### A hunt through crystals of space group P-6m2 for a target formation energy

The search is for one of 10 crystals of space group P-6m2 with a formation energy of -0.63 eV/atom, give or take 0.03 eV/atom. Each candidate is calculated in turn with PBEsol+D3(BJ)-ATM in the unnamed code.

Previous calculations provide a starting point: the volume per atom of each candidate, shown here.

<table>
<tr><th>candidate</th><th>volume per atom (Å³)</th></tr>
<tr><td>WMoSe2S2</td><td>17.673</td></tr>
<tr><td>TaMo3S8</td><td>16.839</td></tr>
<tr><td>GaInTe2</td><td>30.634</td></tr>
<tr><td>ReMoS4</td><td>16.171</td></tr>
<tr><td>GaInS2</td><td>22.617</td></tr>
<tr><td>AlGaIn2O6</td><td>11.097</td></tr>
<tr><td>AlGaIn2Se6</td><td>23.635</td></tr>
<tr><td>NbMo3S8</td><td>16.784</td></tr>
<tr><td>AlGaIn2S6</td><td>20.186</td></tr>
<tr><td>TiReS4</td><td>16.707</td></tr>
</table>

Previous results give us a rule of thumb for crystals of space group P-6m2. When their volume per atom is larger, their formation energy is mostly higher too, and this guides the choice.

1. First up is ReMoS4, and its formation energy is -0.78 eV/atom.
2. The value lies below the target. A crystal with a larger volume per atom should help, so WMoSe2S2 (17.673 Å³) is next, giving -0.86 eV/atom.
3. The result for WMoSe2S2 moved away from the target, against the rule of thumb, so the volume per atom is not all that counts. The search goes on. Since the value falls short, we look for a larger volume per atom and choose AlGaIn2S6, with 20.186 Å³. Its result is -0.75 eV/atom.
4. The last two results, joined by a straight line, reach the target at a volume per atom of about 22.927 Å³. Among the remaining crystals, GaInS2 is nearest with 22.617 Å³, giving -0.64 eV/atom.

The answer is GaInS2, at -0.64 eV/atom, found in four runs.